This entry searches 8 crystals of space group P-4m2 that contain bismuth for one with an elastic constant C33 of 254.3 GPa, within 0.9 GPa. Candidates are calculated one by one with PBEsol in VASP. Formation energy for each candidate, from earlier calculations:

| candidate | formation energy (eV/atom) |
|---|---|
| GaInBiAs | −0.0362 |
| Al2BiAs | −0.1076 |
| In2BiP | 0.0072 |
| Al4Bi3As | 0.0118 |
| ZrTiCo2Bi2 | −0.4154 |
| In2BiAs | −0.0262 |
| In2BiSb | −0.0025 |
| Al4Bi2SbAs | −0.0449 |

For crystals of space group P-4m2 that contain bismuth, earlier results indicate that the elastic constant C33 is mostly lower where the formation energy is higher. The search uses this to decide which candidate to try.

Starting with Al4Bi2SbAs gives an elastic constant C33 of 76.1 GPa.

That is too low. So the next candidate has a lower formation energy: ZrTiCo2Bi2, with −0.4154 eV/atom. It gives 254.6 GPa.

This crystal meets the target. Done.